# Drude plasma energy across crystals that contain germanium

Target: a Drude plasma energy of 3.872 eV, within 0.200 eV. The candidates are 10 crystals that contain germanium. We run PBEsol calculations in VASP, one crystal after another. For each candidate, the Fermi velocity is known from earlier calculations. The table lists these values.

<table>
<tr><th>candidate</th><th>structure</th><th>mean Fermi velocity (×10⁵ m/s)</th></tr>
<tr><td>TaGe3</td><td>I4/mmm</td><td>5.540</td></tr>
<tr><td>TaSiGe2</td><td>R-3m</td><td>5.999</td></tr>
<tr><td>NbCrGe</td><td>P3m1</td><td>3.136</td></tr>
<tr><td>CuAgGe2</td><td>P-3m1</td><td>9.233</td></tr>
<tr><td>LiAg2Ge</td><td>Heusler</td><td>10.503</td></tr>
<tr><td>TaWGe</td><td>I4mm</td><td>4.669</td></tr>
<tr><td>CuAuGe2</td><td>P-3m1</td><td>10.253</td></tr>
<tr><td>CaGe2</td><td>R-3m</td><td>4.577</td></tr>
<tr><td>WMoGe</td><td>R3m</td><td>3.401</td></tr>
<tr><td>VWGe</td><td>I4mm</td><td>3.353</td></tr>
</table>

Among crystals that contain germanium, a higher Fermi velocity mostly goes with a higher Drude plasma energy. This comes from earlier results. It helps us pick the next candidate.

Candidate 1 is TaSiGe2. It gives 5.750 eV. This is too high. So we pick a crystal with a lower Fermi velocity: NbCrGe, at 3.136 ×10⁵ m/s. It gives 3.933 eV. The result is close enough to the target. So this crystal is the one we wanted.